## Matching a target ionisation energy within films that contain nitrogen

Problem: from 12 films that contain nitrogen, find a crystal with an ionisation energy of 7.479 eV (tolerance 0.200 eV). The ionisation energy is computed with HSE06 in VASP 6.6.1 for one candidate at a time. The structures were not relaxed with the method used here but were obtained earlier with PBE.

Values of band gap, known from earlier calculations, are as follows for each candidate.

| candidate | crystal structure | film | band gap (eV) |
|---|---|---|---|
| BaSrMg4N4(110) | – | 11 Å, Sr at the surface | 0.46 |
| MgAl2N2(11-20) | R-3m | 6.1 Å | 1.53 |
| SiGeN2O(010) | Cm | 7.5 Å | 2.90 |
| Ca2HN(11-20) | P-3m1 | 5.3 Å | 1.22 |
| B2PN(11-20) | P3m1 | 5.8 Å | 1.67 |
| InBPN(11-20) | R3m | 5.1 Å | 0.64 |
| GaN(001) | rock salt | 12.8 Å | 1.17 |
| YScN2(110) | P4/mmm | 4.7 Å | 1.47 |
| MgGeN2(11-20) | P3m1 | 6.5 Å | 2.20 |
| GeSnN2(010) | Ima2 | 11.7 Å | 1.26 |
| Ge2N2O(110) | Imm2 | 8.8 Å | 2.97 |
| Sc2BiN3(010) | Immm | 9.6 Å | 2.40 |

For films that contain nitrogen, earlier results indicate that a larger band gap mostly goes with a higher ionisation energy. The search uses this relation. First, GeSnN2(010) is calculated, with an ionisation energy of 4.823 eV. Since the value falls short of the target, we turn to a crystal with a larger band gap, SiGeN2O(010) (2.90 eV). Its result is 7.378 eV. Its result lies within the tolerance, so this is the crystal that was looked for.